**Screening of crystals that contain gallium for a specified minimum direct gap**

Among 10 crystals that contain gallium, a crystal with a minimum direct gap of 0.47 eV, within 0.10 eV, was sought by calculating the minimum direct gap of one candidate after another with PBE in Quantum ESPRESSO 7.5. All calculations start from geometries that had been relaxed with PBEsol. Each candidate's mean atomic mass, which is known in advance, appears in the following table.

| candidate | structure | mean atomic mass (u) |
|---|---|---|
| AlGa2N3 | P3m1 | 34.7 |
| YScGa2O6 | R3 | 36.9 |
| LiHf2GaO6 | Pmm2 | 53.0 |
| GaAlSb2 | Cm | 85.1 |
| Sr2GaSbO6 | Fm-3m | 46.3 |
| ScGa2In3N6 | Cm | 51.1 |
| ScGaIn2O6 | R3 | 44.0 |
| GaIn2BN4 | P3m1 | 45.8 |
| Al2GaInO6 | P-3m1 | 33.5 |
| Y2GaBN4 | P3m1 | 39.3 |

In earlier results for crystals that contain gallium, the minimum direct gap mostly falls as the mean atomic mass rises, and this relation guided which candidate came next.

Starting with YScGa2O6, the calculation gives a minimum direct gap of 3.71 eV. The result lies above the target, and the search moves to a higher mean atomic mass. For LiHf2GaO6 (53.0 u) the calculation yields 1.98 eV. This is too high, so a crystal with a higher mean atomic mass is taken next: GaAlSb2, with a mean atomic mass of 85.1 u. It gives 0.41 eV. Its result meets the target of 0.47 eV within the tolerance, which identifies it as the crystal sought.